The task is to find the pressure at which the density of SrSe (rock salt) reaches 4.655 g/cm³, within 0.020 g/cm³. Each run is a CHGNet 0.3.0+D3(BJ) calculation in the chgnet package. Calculations can be performed at 0, 1, 2 and 4 GPa only.

The first run, at 0 GPa, gives 4.589 g/cm³. The current value is too low. Since pressure raises the density, the next run uses 1 GPa, which gives 4.699 g/cm³. Between 0 GPa and 1 GPa the result passes the target of 4.655 g/cm³, but both values stay outside the tolerance and no further setting is available. The best result is 4.699 g/cm³, at 1 GPa. A straight line through the two results reaches the target at about 0.6 GPa.